**Finding the pressure that gives ZnO (zinc blende) a chosen Young's modulus**

Here the task is to find the pressure that brings the Young's modulus of ZnO (zinc blende) to 103 GPa, with a tolerance of 1 GPa. The runs are done with PBEsol in Quantum ESPRESSO 7.5. I can only run the calculation at 0, 3, 6, 9 and 12 GPa, so I will restrict the search to these settings.

At 0 GPa I obtain 107 GPa.

My first run used a setting at one end of the range, and the value came out too high. That leaves settings on one side only, so I try 3 GPa next, which gives 101 GPa.

The search stops here without success. The results for 0 GPa and 3 GPa enclose 103 GPa, but both fall outside the tolerance. Of the two, 3 GPa comes closest with 101 GPa. A linear estimate between them gives about 2.0 GPa.